Among 8 crystals of three elements, we searched for one with an electronic permittivity of 2.820 to within 0.200. Each candidate was calculated in turn with PBE+D4 as implemented in VASP. Before these calculations, the structures were relaxed with PBE, which is a different method.

For each candidate, the band gap has been calculated previously. The values are collected below.

```
candidate,band gap (eV)
SrClF (P4/nmm),5.949
Be2SeS (P-4m2),2.518
AsH4F (P6_3mc),4.936
BaClF (P4/nmm),5.449
Be4SeS3 (P-43m),2.662
H4NF (P6_3mc),5.944
CaMgH4 (P2_1/m),2.354
Be4Se3S (P-43m),2.594
```

Earlier results for crystals of three elements show that those with a larger band gap mostly have a lower electronic permittivity. This trend guides the choice of candidates.

1. We started with Be4Se3S, which gave 5.837.
2. To lower the result, the next candidate needed a larger band gap. BaClF, with 5.449 eV, gave 2.918.

It is therefore the crystal that was looked for. The search required two runs.